**Matching a target effective hole mass among crystals that contain zirconium**

This search uses PBEsol in Quantum ESPRESSO 7.5 to calculate the effective hole mass of 13 crystals that contain zirconium, one at a time, until one comes to 0.36 mₑ within 0.08 mₑ. Here is the minimum direct gap for each candidate, taken from earlier calculations.

| candidate | structure | minimum direct gap (eV) |
|---|---|---|
| Zr3GeO8 | C2/m | 2.2 |
| Zr2TiPb3O9 | Pm | 2.8 |
| ZrHfSi2O8 | I-4m2 | 5.2 |
| ZrHfGe2O8 | I-4m2 | 4.3 |
| Zr3TiO8 | I-42m | 3.5 |
| ZrRuTe | half-Heusler | 1.1 |
| Zr3HfO8 | R-3m | 3.7 |
| MgZrAlIr | F-43m | 1.4 |
| BaZrB2O6 | R-3 | 4.3 |
| ZrPtGe | half-Heusler | 1.9 |
| ZrTiPb2O6 | Cm | 2.7 |
| ZrHfSe2O2 | Pmm2 | 0.7 |
| Li8ZrO6 | R-3 | 5.2 |

The choice is guided by a trend seen earlier for crystals that contain zirconium: those with a larger minimum direct gap tend to have a larger effective hole mass.

For the first candidate, BaZrB2O6, the calculated effective hole mass is 3.28 mₑ. That is too high, so a crystal with a smaller minimum direct gap is next: ZrHfSe2O2, whose minimum direct gap is 0.7 eV. It gives 0.43 mₑ. That is a match, which ends the search after two runs.